## Lattice parameter c of HfAl3 (I4/mmm) as a function of pressure

The aim here is to find the pressure at which HfAl3 (I4/mmm) has a lattice parameter c of 16.5931 Å, within 0.0200 Å. The lattice parameter c was calculated with r2SCAN in VASP 6.6.1. The setting can take only the values 0, 2.5, 5 and 10 GPa, and no other values were available for the calculations.

A first run at 2.5 GPa gives 16.9264 Å. Our value is too high. We know that pressure usually shortens the lattice parameters, so the next setting to try is 5 GPa, and it yields 16.8114 Å. The linear estimate based on the last two runs is about 9.7 GPa. At 10 GPa, the nearest setting available, the result is 16.6049 Å. With this, the target of 16.5931 Å is met within the tolerance, and the search is finished after three runs.